Calculations with PBEsol in VASP are used to find a suitable pressure for Mg2Sn (antifluorite). The target is a lattice parameter a of 6.7167 Å. The tolerance is 0.0050 Å. Runs are possible only at the following settings: 0, 0.5, 1 and 2 GPa.

The search starts at 0 GPa. The result is 6.7416 Å.

The current value is too high. It is known that pressure usually shortens the lattice parameters. The search therefore moves to 0.5 GPa, which gives 6.7167 Å.

The result matches the target of 6.7167 Å within the tolerance. No further runs are needed.